Which thickness of a film with (100) faces gives AgInTe2 (P-42_1m) an ionisation energy of 5.065 eV? A deviation of up to 0.009 eV is accepted. The ionisation energy is calculated with PBE in GPAW. Runs are possible only at 3.7, 7.3, 11 and 14.7 Å.

We start at 3.7 Å and get 4.883 eV. The value from the first run is too low. That run used an extreme setting, so every remaining setting lies on one side. We try 7.3 Å next and get 4.965 eV.

The value moved toward the target but did not reach it. A run further on, at 11 Å, gives 5.018 eV. The step helped but fell short. Continuing to 14.7 Å gives 5.059 eV. This is within the tolerance. The search ends.